The aim is to find the strain along [110] under uniaxial stress at which MnFeCoSn (F-43m) has a volume per atom of 13.147 Å³, to within 0.005 Å³. Calculations were performed with PET-OMat-S using UPET. Results exist for the settings -2.25, -1.5, -0.75 and 0 % only. Intermediate settings were not computed.

The search begins at 0 %, where the result is 13.250 Å³. As stretching a crystal usually gives it more volume, and the value obtained so far was too high, the search continued with -0.75 %. The result was 13.214 Å³. From the last two points, a linear estimate puts the target at roughly -2.15 %. The nearest setting is -2.25 %, where the result is 13.150 Å³. As the result falls within the tolerance, the search is complete.